Which of the crystals that contain germanium has the wanted maximum zone-centre phonon frequency without LO shift

We seek, among 12 crystals that contain germanium, a crystal whose maximum zone-centre phonon frequency without LO shift is 674.52 cm⁻¹, to within 20.00 cm⁻¹. Candidates are calculated one after another with optB88-vdW in SIESTA. Earlier calculations give the mean nearest-neighbour distance of every candidate. These values are collected in the following table.

```
candidate	mean nearest-neighbour distance (Å)
ZnGeN2 (R-3m)	2.12
ZrGeCl6 (P-31m)	2.52
Li2MoGeO6 (R-3)	1.94
GeBi2Te4 (R-3m)	3.09
HfGeN2 (P4/mmm)	2.30
Ge3SnS4 (Pm)	2.53
Ti2SiGe (P-6m2)	2.61
Si3Ge (P2_1/m)	2.40
GeSeS (P2/m)	2.53
Ge2SeS (R-3m)	2.80
Sc4GeTe7 (P-3m1)	2.91
GeSnO3 (Amm2)	2.00
```

Among crystals that contain germanium, a larger mean nearest-neighbour distance has in earlier results mostly gone together with a lower maximum zone-centre phonon frequency without LO shift. The search draws on this tendency.

The first candidate is Si3Ge. Its maximum zone-centre phonon frequency without LO shift comes out as 487.75 cm⁻¹. Too low a result points to a crystal with a smaller mean nearest-neighbour distance. The choice is ZnGeN2, with 2.12 Å. It yields 611.04 cm⁻¹. The straight line through the previous two results points to a mean nearest-neighbour distance of about 1.98 Å. The nearest candidate left is GeSnO3, whose mean nearest-neighbour distance is 2.00 Å. The result is 670.94 cm⁻¹. GeSnO3 meets the target of 674.52 cm⁻¹ with 670.94 cm⁻¹, after three runs.